For Zn2CdHgS4 (P3m1), we vary the pressure until the lattice parameter a matches 3.856 Å to within 0.008 Å, calculated with MACE-MPA-0 in MACE. Calculations are available only at 0, 2, 4, 6 and 8 GPa.

We start at 0 GPa and obtain 4.017 Å.

4 GPa is chosen next because the value is too high and pressure usually shortens the lattice parameters. This run gives 3.927 Å.

A linear estimate from the last two points places the target near 7.2 GPa. We run the closest setting, 8 GPa, and obtain 3.856 Å.

No further adjustment is required, as this result meets the tolerance.